### Which of the crystals of space group P3m1 reaches the target maximum zone-centre phonon frequency without LO shift

Which of 11 crystals of space group P3m1 reaches a maximum zone-centre phonon frequency without LO shift of 271.17 cm⁻¹ within 20.00 cm⁻¹? We answer this by calculating each candidate in turn with PBEsol in the unnamed plane-wave code. The table below lists the mean nearest-neighbour distance of every candidate from earlier calculations.

```
candidate   mean nearest-neighbour distance (Å)
Hg2TeSe                                    2.70
AgGaS2                                     2.43
Hg6TeSeS4                                  2.57
Zr3HfAl2C2                                 2.45
Ti2AlAg                                    2.76
WSi3C4                                     1.90
Cd3TeSe2                                   2.66
AlIn2P2N                                   2.31
Al6CoNiCu2                                 2.42
In2TlP3                                    2.55
Ag2RhIr                                    2.68
```

Earlier results for crystals of space group P3m1 show that those with a larger mean nearest-neighbour distance mostly have a lower maximum zone-centre phonon frequency without LO shift. This guides the choice of candidates.

We begin with Al6CoNiCu2, which gives 376.86 cm⁻¹.

The result exceeds the target. We therefore pick In2TlP3, whose mean nearest-neighbour distance is larger at 2.55 Å, and obtain 320.97 cm⁻¹.

From a linear estimate, the target lies at a mean nearest-neighbour distance of about 2.67 Å. Among the candidates left, Cd3TeSe2 is closest with 2.66 Å, giving 187.94 cm⁻¹.

A linear estimate from the last two results suggests a mean nearest-neighbour distance of about 2.59 Å. Among those left, Hg6TeSeS4 is nearest, at 2.57 Å. Its result is 270.84 cm⁻¹.

With this result the search finds its crystal and stops after four runs.